This page tracks a search through 13 crystals of space group C2/m for a mean nearest-neighbour distance of 2.8269 Å within 0.0300 Å, with each candidate calculated separately in GPAW 26.7.0 at the PBE level. For guidance, the table below gives the known mean atomic mass of each candidate.

| candidate | mean atomic mass (u) |
|---|---|
| LaYCu2O4 | 52 |
| SiGe2Sn | 73 |
| MnFeB8 | 20 |
| Co2NiS4 | 44 |
| CaHfRu4Ge4 | 91 |
| Hf2Ti3NbC6 | 55 |
| Co4Ir | 86 |
| NiCuAg2Au4Sn4 | 133 |
| NaLi2Co3O6 | 26 |
| Ba2BiSbS6 | 80 |
| MgZn2Cd2Se5 | 77 |
| BaSb2 | 127 |
| Cd2TeSe | 108 |

Since earlier results for crystals of space group C2/m show that those with a higher mean atomic mass mostly have a larger mean nearest-neighbour distance, we let the mean atomic mass guide which candidate comes next.

The search begins with NaLi2Co3O6, at 1.9863 Å. Below target. The next choice is CaHfRu4Ge4, with a higher mean atomic mass of 91 u. Its result is 2.5503 Å. Drawing a straight line through the two latest results suggests a mean atomic mass of roughly 123 u. The closest remaining crystal is BaSb2, at 127 u, which yields 3.2320 Å. A linear estimate based on the last two results points to a mean atomic mass of about 106 u. Among the candidates still open, Cd2TeSe (108 u) is nearest, giving 2.8148 Å. That meets the target: Cd2TeSe gives 2.8148 Å, after four runs in total.